Using PBE+D3(BJ) in VASP, we calculate the c-axis product of resistivity and mean free path of one candidate at a time, looking among 9 crystals of space group R3m for one that gives 84.48 ×10⁻¹⁶ Ω m² within 10.00 ×10⁻¹⁶ Ω m². The table below lists the volume per atom of each candidate, taken from earlier calculations.

\begin{tabular}{lr}
\hline
candidate & volume per atom (Å³) \\
\hline
NbSe2 & 20.951 \\
VSe2 & 18.998 \\
InSbTe3 & 30.846 \\
TaTe2 & 25.585 \\
TaO2 & 12.434 \\
NbTe2 & 25.273 \\
VS2 & 16.208 \\
NbO2 & 12.270 \\
GaSbTe3 & 28.585 \\
\hline
\end{tabular}

Earlier results tell us something helpful about crystals of space group R3m: those with a larger volume per atom mostly have a smaller c-axis product of resistivity and mean free path. We let this guide the search. Starting with NbO2, we get a c-axis product of resistivity and mean free path of 397.46 ×10⁻¹⁶ Ω m². To bring the value down toward the target, we try GaSbTe3, with a larger volume per atom of 28.585 Å³. The result is 29.09 ×10⁻¹⁶ Ω m². From a linear estimate through the last two points, the target lay near a volume per atom of 26.132 Å³. The nearest candidate left was TaTe2, with 25.585 Å³. Its result was 84.84 ×10⁻¹⁶ Ω m². This is within the tolerance of the target, so this crystal is the one we were looking for.